## On the share of S replaced by Se required for a given Young's modulus of Mg3ZnS4 (Pm-3m)

For Mg3ZnS4 (Pm-3m), the share of S replaced by Se is sought at which the Young's modulus equals 119.4 GPa within a tolerance of 1.0 GPa. The calculations are done with PBEsol in Quantum ESPRESSO. The settings for which runs can be made are limited to 0, 25, 50, 75 and 100 %. Values between or beyond these cannot be calculated.

At 25 %, the first calculation yields 124.3 GPa. The result lies above the target, and one run alone does not indicate the direction of change. A second run at 0 % gives 132.4 GPa. Drawing a straight line through the last two points puts the target near 40 %. The next run is therefore made at 50 %, the nearest available setting, and gives 119.3 GPa. This lies within the tolerance of the target value, and no further runs are needed.